For ZnSnP2 (I-42d), the band gap depends on biaxial strain in the (001) plane. Which value gives 0.700 eV, within 0.001 eV? LDA calculations in GPAW 26.7.0 decide. All structures come from an earlier relaxation with PBEsol. Only a limited set of settings is available. It consists of -1, 0, +1 and +2 %.

Run one is at 0 %. It yields 0.697 eV.

The result is too low. One run says nothing about direction. So -1 % is tried. The result is 0.700 eV. That is close enough to 0.700 eV. The search stops after two runs.